Which of 11 crystals of space group Cm has a minimum direct gap of 3.19 eV, within 0.10 eV, is determined with PBE in ABINIT, the minimum direct gap being calculated for one candidate at a time.

The formation energy of each candidate is known from earlier calculations and is listed below.

```
candidate	formation energy (eV/atom)
Al5GaAsP5	-0.577
AlGa6As5P2	-0.389
Mg3ZnO4	-2.308
Sc2InBN4	-0.782
Al5GaSbP5	-0.494
NaZrTiBiO6	-2.429
ScGaIn2N4	-0.443
MgCd7Te5Se3	-0.578
Ga2B3P2N3	-0.299
ScGa2InO6	-2.073
Hf4SN4O	-1.749
```

For crystals of space group Cm, a higher formation energy has mostly been found together with a smaller minimum direct gap. The next candidate is chosen on this basis.

A minimum direct gap of 2.56 eV is obtained for the first candidate, Mg3ZnO4.

The value lies below the target. The next candidate, NaZrTiBiO6, has a lower formation energy (-2.429 eV/atom) and yields 3.22 eV.

The target is met by this crystal, so no further candidates are examined.